**Elemental crystals with a prescribed bulk modulus**

Which of 17 elemental crystals has a bulk modulus of 88 GPa, within 9 GPa? Candidates are calculated one after another with LDA in CP2K.

Each candidate's mean nearest-neighbour distance, taken from earlier calculations, is shown in the following table.

| candidate | mean nearest-neighbour distance (Å) |
|---|---|
| Fe (bcc) | 2.40 |
| Mo (bcc) | 2.70 |
| Te (P3_121) | 2.93 |
| S (Pm-3m) | 2.52 |
| Al (fcc) | 2.81 |
| As (Cmce) | 2.47 |
| Sn (I4_1/amd) | 2.98 |
| Ti (fcc) | 2.84 |
| Si (C2/m) | 2.32 |
| C (R-3m) | 1.41 |
| Ge (diamond) | 2.42 |
| Ge (I4/mmm) | 2.41 |
| Sb (Pm-3m) | 3.05 |
| P (Pm-3m) | 2.41 |
| Se (Pmma) | 2.67 |
| Te (Cmmm) | 3.15 |
| Co (hcp) | 2.42 |

Earlier results for elemental crystals show that those with a larger mean nearest-neighbour distance mostly have a lower bulk modulus. This guides the choice among the candidates.

1. The first candidate is Sb, with a bulk modulus of 65 GPa.
2. With the result too low, Sn is chosen for its smaller mean nearest-neighbour distance of 2.98 Å. It returns 58 GPa.
3. With Sn, the result moves the wrong way, which shows that mean nearest-neighbour distance alone does not decide the outcome. Since the result falls short of the target, Al follows, its mean nearest-neighbour distance being smaller at 2.81 Å. The result is 84 GPa.

That value meets the target of 88 GPa, so this crystal is the one looked for.